This section describes a search among 12 crystals that contain zirconium for a bulk modulus of 223 GPa (tolerance 5 GPa). Candidates were calculated sequentially with PET-OMat-S in UPET.

Earlier calculations provide the formation energy for every candidate. These values are collected in the following table.

<table>
<tr><th>candidate</th><th>structure</th><th>formation energy (eV/atom)</th></tr>
<tr><td>ZrTiAs2</td><td>P-6m2</td><td>-1.019</td></tr>
<tr><td>ZrHfInC</td><td>P-6m2</td><td>-0.744</td></tr>
<tr><td>ZrRu2N3</td><td>P-3m1</td><td>-0.261</td></tr>
<tr><td>Zr3N4</td><td>Fd-3m</td><td>-1.604</td></tr>
<tr><td>Zr2TaCo3</td><td>Cm</td><td>-0.149</td></tr>
<tr><td>ZrHf3CN3</td><td>R3m</td><td>-1.631</td></tr>
<tr><td>ZrHf3Nb2C3N3</td><td>Pm</td><td>-1.278</td></tr>
<tr><td>ZrHf3N4</td><td>Cmmm</td><td>-1.814</td></tr>
<tr><td>Zr4Pd3PtSiGe3</td><td>Pm</td><td>-0.958</td></tr>
<tr><td>Zr2TiCrN4</td><td>P2/m</td><td>-1.398</td></tr>
<tr><td>ZrAg</td><td>R-3m</td><td>0.063</td></tr>
<tr><td>ZrTi2CrN4</td><td>P2/m</td><td>-1.394</td></tr>
</table>

Among crystals that contain zirconium, a higher formation energy has in earlier results mostly gone with a lower bulk modulus. The selection of candidates was guided accordingly.

We began with ZrHf3CN3, obtaining a bulk modulus of 238 GPa.

Being above the target, this result points to a higher formation energy. Zr2TiCrN4, with -1.398 eV/atom, was therefore calculated next and gives 222 GPa.

This crystal is therefore the one sought, and the search ends here.